Selecting from crystals that contain yttrium by net spin moment per atom

We search 12 crystals that contain yttrium for a net spin moment per atom of 0.73 μB within 0.04 μB, calculating each candidate separately with PBE in SIESTA. We take the crystal structures from relaxations carried out with PBEsol.

Earlier calculations give the density of states near the Fermi level of each candidate, listed below.

| candidate | structure | DOS within 0.2 eV of the Fermi level (states/eV per atom) |
|---|---|---|
| LaYFe2O6 | I-42m | 0.548 |
| La2YTiO6 | P3m1 | 0.235 |
| YGaFe3Bi | P-6m2 | 0.742 |
| YMnSi | P4/nmm | 0.742 |
| YVO3 | P6_3/mmc | 0.326 |
| YVO3 | Imma | 0.535 |
| YTiAl2O6 | R32 | 0.270 |
| YFeO3 | R-3c | 0.629 |
| Y2MnFeO6 | P-6m2 | 0.277 |
| YCo5 | P6/mmm | 1.502 |
| YFe5 | P6/mmm | 0.843 |
| Y2MnCoO6 | P-6m2 | 0.431 |

In earlier results, crystals that contain yttrium whose density of states near the Fermi level is higher mostly show a net spin moment per atom that is larger. The choice of candidates relies on this.

First, we calculate Y2MnFeO6 and obtain 0.83 μB.

The result exceeds the target. We pick La2YTiO6, with a lower density of states near the Fermi level of 0.235 states/eV per atom, and obtain 0.10 μB.

That is too low, so the next candidate has a higher density of states near the Fermi level: YTiAl2O6, at 0.270 states/eV per atom. It gives 0.10 μB.

The search ends without a match. The results so far and the rule that guides the search indicate that the wanted crystal should have a density of states near the Fermi level between 0.270 states/eV per atom and 0.277 states/eV per atom, but no untried candidate falls in that range. The closest result is that of Y2MnFeO6, at 0.83 μB.